Goal: a density of 3.396 g/cm³ for Si9Ge5 (C2), within 0.006 g/cm³, by choice of biaxial strain in the (001) plane. The runs are done with r2SCAN in VASP. The choice of settings is limited to -0.8, 0, +0.8 and +1.6 %.

We start at 0 % and obtain 3.475 g/cm³.

The value so far is too high. Since stretching a crystal usually lowers its density, the next run uses +1.6 %. It gives 3.397 g/cm³. The value is close enough to the target, so the search ends after two runs.